The search covers 14 films that contain oxygen. Sought: an ionisation energy of 8.4 eV within 0.1 eV, calculated with HSE06@PBE in GPAW, one candidate per run. The crystal structures were relaxed beforehand with r2SCAN.

Known band gap per candidate, taken from previous calculations:

```
candidate       crystal structure    film  band gap (eV)
ZnWO4(001)                   P2/c  12.3 Å          4.582
SnSiO4(110)                C222_1  15.3 Å          4.446
NaSbO3(11-20)                 R-3   8.0 Å          3.714
PbHBrO(100)                  Pnma  10.9 Å          3.789
Nb2O5(010)                   Pmmn  19.5 Å          3.164
ZrHfO4(001)               P-42_1m  19.3 Å          5.427
YAuO2(10-10)             P6_3/mmc   9.2 Å          3.390
MgO(10-10)               wurtzite  11.4 Å          4.509
YNbO4(010)                   Imm2   6.6 Å          5.568
Na2HfZnO4(010)               C2/m   7.8 Å          3.229
LuYO3(11-20)                 P3m1   7.3 Å          4.275
HfO2(001)                  P2_1/c   7.9 Å          6.074
Ba2MgSO6(110)               Fm-3m   5.5 Å          3.147
NaNO2(110)                   Imm2  14.8 Å          4.353
```

Guide for the search: in films that contain oxygen, earlier results pair a larger band gap mostly with a higher ionisation energy.

The first candidate, NaNO2(110), gives 7.0 eV. A larger band gap should raise the result. Candidate ZrHfO4(001) (5.427 eV) gives 6.8 eV. ZrHfO4(001) does not follow the rule of thumb: its result is further from the target. Other factors besides the band gap play a part. Since the value is below the target, HfO2(001) follows, with its larger band gap of 6.074 eV. It gives 8.4 eV. This crystal is the one sought. Search complete.